**Finding the biaxial strain in the (100) plane that gives GaIn2TlTe4 (I222) the wanted density**

This memo records a search for the biaxial strain in the (100) plane at which GaIn2TlTe4 (I222) reaches a density of 7.35 g/cm³, give or take 0.02 g/cm³. All runs use PBEsol in VASP 6.6.1. Runs are available only at -3.6, -2.4, -1.2 and 0 %.

At 0 % the result is 7.01 g/cm³. The value so far is too low. Since stretching a crystal usually lowers its density, I moved to −1.2 %, which gave 7.14 g/cm³. The straight line through the last two results meets the target at about −3.1 %. At −3.6 %, the closest setting, the result is 7.36 g/cm³. This value is acceptable, and I stopped the search.